Which of 9 films with (111) faces has a surface energy of 0.26 J/m², within 0.03 J/m²? We calculate the surface energy with PET-OMat-S in UPET 0.3.1, one candidate at a time. From earlier calculations we already know the mean nearest-neighbour distance of every candidate. Here they are:

| candidate | crystal structure | film | mean nearest-neighbour distance (Å) |
|---|---|---|---|
| Ag(111) | fcc | 4.8 Å | 2.9343 |
| Pd(111) | fcc | 9.1 Å | 2.7787 |
| Sn(111) | fcc | 11.2 Å | 3.2818 |
| TiGa3(111) | Cu3Au type | 9.1 Å | 2.7138 |
| LiZn(111) | Fd-3m | 14.0 Å | 2.6102 |
| Sc3Al(111) | Cu3Au type | 12.6 Å | 3.0481 |
| CeAl3(111) | Cu3Au type | 14.9 Å | 2.9643 |
| AuPd3(111) | Cu3Au type | 11.3 Å | 2.8161 |
| MnNi3(111) | Cu3Au type | 4.1 Å | 2.4550 |

Among films with (111) faces, earlier results show the surface energy mostly falling as the mean nearest-neighbour distance rises: a larger mean nearest-neighbour distance usually means a lower surface energy. This guides the search.

First we calculate Ag(111) and obtain 0.70 J/m². The result is above the target. We therefore pick a crystal with a larger mean nearest-neighbour distance, Sc3Al(111) (3.0481 Å), and get 1.17 J/m². With Sc3Al(111), the result moved the wrong way. The rule of thumb does not always hold, so other things besides the mean nearest-neighbour distance matter. The search continues. Since we are above the target, we move to a larger mean nearest-neighbour distance and try Sn(111), with a mean nearest-neighbour distance of 3.2818 Å. This gives 0.25 J/m². That is close enough to the target of 0.26 J/m², so the search ends with this crystal after three runs.